# Setting the biaxial strain in the (100) plane to obtain a target mean nearest-neighbour distance for Ba4CaO5 (I4/mmm)

The task is to find the biaxial strain in the (100) plane at which Ba4CaO5 (I4/mmm) has a mean nearest-neighbour distance of 2.548 Å, to within 0.002 Å, using calculations with PET-OMat-S+D3(BJ) in UPET 0.3.1. The calculations in this exercise can only be run at the following settings: -1.6, -0.8, 0, +0.8 and +1.6 %.

At 0 %, where we start, the calculation gives 2.560 Å. Our current result is too high, and we know that stretching a crystal usually moves its atoms apart. This tells us which side of the range to search, and the next run, with -0.8 %, gives 2.548 Å. This meets the target of 2.548 Å within the tolerance, and the search is complete.